# The biaxial strain in the (001) plane needed for a chosen in-plane stress in WMoTe4 (P2_1/m)

Target: an in-plane stress of 2.377 GPa for WMoTe4 (P2_1/m), with a tolerance of 0.200 GPa. We vary the biaxial strain in the (001) plane and calculate each case with PBE+D3(BJ) in the unnamed plane-wave code. The available runs are at -1.6, -0.8, +0.8 and +1.6 % only.

We start at -0.8 % and get -1.211 GPa. So far the result is too low. The physics helps here: more stretching needs more tensile stress. Following that, we run +1.6 % and obtain 2.472 GPa. That is inside the tolerance. No further runs are needed. An interpolation between the runs puts the exact target, 2.377 GPa, near +1.538 %.